Our goal here: an in-plane stress of −1.31 GPa for Mg2AsI (R3m), within 0.20 GPa, by choosing the right biaxial strain in the (0001) plane. All runs are done with PBEsol in VASP 6.6.1. Calculations are limited to this set: -3, -1.5, +1.5 and +3 %.

We start at −3 % and get −2.78 GPa. A value that is too low has to be corrected, and because more stretching needs more tensile stress, the correction means going to +1.5 %. That run gives 1.14 GPa. Fitting a straight line to the last two points gives about −1.3 %. The closest setting we can use is −1.5 %, with a result of −1.31 GPa. This is within the tolerance of the target, so the search stops here.